This search looks among 12 crystals of space group Pmmm that contain platinum for a net spin moment per atom of 0.71 μB within 0.03 μB. Each candidate is calculated in turn with LDA in FLEUR. As input, the calculations used structures previously relaxed with PBEsol.

Earlier calculations already provide density of states near the Fermi level for all candidates, summarised in this table.

```
candidate    DOS within 0.2 eV of the Fermi level (states/eV per atom)
MnFeCo5Pt                                                          1.8
FeCoNiPt                                                           0.8
AlFePtRh                                                           1.0
CoNiPt2                                                            1.3
MnNiPdPt                                                           1.1
Ni3Pt                                                              1.7
Mn2Ni4PdPt                                                         1.2
MnCoNiPt                                                           1.2
Fe2CoNi3Pt2                                                        0.8
FeCoPdPt                                                           0.8
Fe2Co3Ni2Pt                                                        0.9
CoCu2Pt                                                            1.2
```

Guiding the choice is a rule from earlier results for crystals of space group Pmmm that contain platinum: as density of states near the Fermi level rises, net spin moment per atom mostly falls.

The first candidate is FeCoNiPt, with a net spin moment per atom of 1.34 μB. Too high. Next is CoNiPt2, whose density of states near the Fermi level of 1.3 states/eV per atom is higher, with a result of 0.72 μB. The search is complete after two runs, since this crystal meets the target.